At what pressure does the lattice parameter a of GaAlN2 (R3m) come to 3.1130 Å, within 0.0010 Å? To find out, we ran PET-MAD-S 1.6 calculations in UPET 0.3.1 at several settings. Only the settings 0, 1.5, 3 and 4.5 GPa are available for runs, so the search is limited to these.

Starting from 0 GPa, the result is 3.1362 Å.

Our current value is too high. Physics points the way here: pressure usually shortens the lattice parameters. Following that, we moved to 1.5 GPa and obtained 3.1283 Å.

Drawing a straight line through the last two results puts the target near 4.4 GPa, so we run at 4.5 GPa, the closest setting available, and get 3.1132 Å.

This lies within the tolerance of the target, so the search ends here, after three runs.